Locating a crystal with a set mean nearest-neighbour distance among crystals that contain tin

Of 14 crystals that contain tin, which reaches a mean nearest-neighbour distance of 1.9521 Å, within 0.0300 Å? Calculations with MACE-MPA-0 in MACE answer this, one candidate at a time.

The candidates and their known mean atomic mass are as follows.

```
candidate           mean atomic mass (u)
NiCuSn2 (P-3m1)                       90
SiSnS4 (C2)                           46
GeSnTeS (P4/mmm)                      88
V3Sn (Pm-3n)                          68
Ge5Sn3C2 (Imm2)                       74
LaRhSn (P-62m)                       120
Pd3Sn (Pmmn)                         109
Si2SnC3 (P3m1)                        35
CaTi2SnO6 (P4/mmm)                    35
BaZr2SnO6 (P4/mmm)                    53
FeCu2SnSe4 (Fmm2)                     77
Sn2Pb2Te2SeS (Pm)                    127
BaZrHfSnO6 (R3m)                      62
HfSn3O8 (P2/m)                        55
```

Earlier results for crystals that contain tin show that a higher mean atomic mass mostly goes with a larger mean nearest-neighbour distance. This guides the choice of candidates.

LaRhSn is calculated first and gives 2.9319 Å. The value lies above the target, so Si2SnC3 is chosen for its lower mean atomic mass, 35 u. It yields 1.9327 Å. That is close enough to the target, and this crystal is the one looked for.